**Matching a desired formation energy across crystals of space group P-3m1 that contain iodine**

The aim is to identify one of 8 crystals of space group P-3m1 that contain iodine with a formation energy of -1.612 eV/atom, accurate to 0.030 eV/atom, and PBEsol calculations in GPAW 26.7.0 are carried out candidate by candidate. The volume per atom of each candidate is known from earlier calculations and is listed in the following table.

```
candidate  volume per atom (Å³)
SrHfI2                   28.194
K2AgI3                   36.255
KAgI2                    33.714
Cs5RbI6                  54.622
Cs2NaI3                  47.157
KTlI2                    42.038
RbAgI2                   35.599
Y3Si2I                   26.199
```

Since earlier results for crystals of space group P-3m1 that contain iodine show that those with a larger volume per atom mostly have a lower formation energy, the volume per atom of each candidate offered a guide to where its formation energy would lie.

The search starts with KTlI2, for which the calculation gives -1.171 eV/atom. The value lies above the target, which points to a candidate whose volume per atom is larger. For Cs5RbI6, with 54.622 Å³, the result is -1.708 eV/atom. The value lies below the target, which points to a candidate whose volume per atom is smaller. For Cs2NaI3, with 47.157 Å³, the result is -1.596 eV/atom. This value matches the target of -1.612 eV/atom within the tolerance, so this crystal is the one sought.